The mean nearest-neighbour distance of Mg2AgPd (P4/mmm) depends on the biaxial strain in the (110) plane. Using PET-OMat-S in UPET 0.3.1, we search for the setting that brings it to 2.7840 Å, within 0.0020 Å. Each run must use one of the following settings: 0, +1.2, +2.4 and +3.6 %.

At 0 %, the calculation yields 2.7971 Å.

An initial value above the target, obtained at the limit of the range, left settings on only one side to try. Next was +1.2 %: 2.7885 Å.

Since the previous step did not go far enough, the search continues at +3.6 %, with the result 2.7719 Å.

A linear estimate from the last two runs places the target near +1.9 %. We therefore run at +2.4 %, the closest setting available, and obtain 2.7801 Å.

The settings +1.2 % and +2.4 % are neighbours, and the target of 2.7840 Å lies between their results, but neither result is within the tolerance. The closer of the two is +2.4 %, with 2.7801 Å. A straight line between the two results reaches the target at about +1.8 %.